Which thickness of a film with (110) faces gives NbRh (P4/mmm) a mean nearest-neighbour distance of 2.639 Å? The tolerance is 0.004 Å. Runs with PBEsol in VASP 6.6.1 settle this. Runs are available only at the following settings: 4, 6, 8 and 10 Å.

The search starts at 8 Å. The value there is 2.714 Å. The value is too high. One run gives no direction. The second run, at 10 Å, yields 2.715 Å. The value moved away from the target. A run at 6 Å, on the other side, is made next. Its result is 2.713 Å. The direction was right, the step too short. A run at 4 Å goes further. The result is 2.638 Å. This is close enough to the target. No further runs are needed.